## Searching sheets that contain sulfur for a target energy above the bulk

This search looks for an energy above the bulk of 0.32 J/m², within 0.01 J/m², among 10 sheets that contain sulfur. Each candidate is calculated in turn with PBE+D3(BJ) in GPAW. The table gives the layer spacing of the candidates, taken from earlier calculations.

```
candidate       form  layer spacing (Å)
Pt2SnS6     2 layers               5.46
Hf2SeS3     2 layers               5.90
Ta2PdSe2S4  2 layers               5.84
AlBiS3      2 layers               9.41
NbBiSe2S2   3 layers               5.74
TiS2        4 layers               5.57
AlInS3      2 layers               8.95
MoS2        4 layers               6.01
PdPtS4      2 layers               4.70
Ga4SeS3     3 layers               7.78
```

Among sheets that contain sulfur, those with a larger layer spacing mostly have a lower energy above the bulk, according to earlier results. The search uses this trend.

Our first candidate, Ta2PdSe2S4, yields 0.54 J/m².

Since the value is above the target, we try AlInS3, with a larger layer spacing of 8.95 Å. This gives 0.31 J/m².

The search is complete after two runs, as this crystal meets the target within the tolerance.